**Progress on adjusting biaxial strain in the (110) plane to bring the volume per atom of AlBN2 (P-4m2) to a target value**

We want to find the biaxial strain in the (110) plane at which the volume per atom of AlBN2 (P-4m2) comes to 7.982 Å³, to within 0.020 Å³, using PBEsol calculations in VASP 6.6.1. The setup allows runs at -2, -1, 0, +1 and +2 % only, and nothing in between.

Our first calculation was done at 0 %. It gives 8.062 Å³. Our current value was too high. Physics helps here: stretching a crystal usually gives it more volume. That fixes the side of the next setting, -1 %, and the run there gave 7.974 Å³. That meets the target of 7.982 Å³ within the tolerance, which ends the search after two runs. If we interpolate between the runs, the setting for exactly 7.982 Å³ comes out near -0.91 %.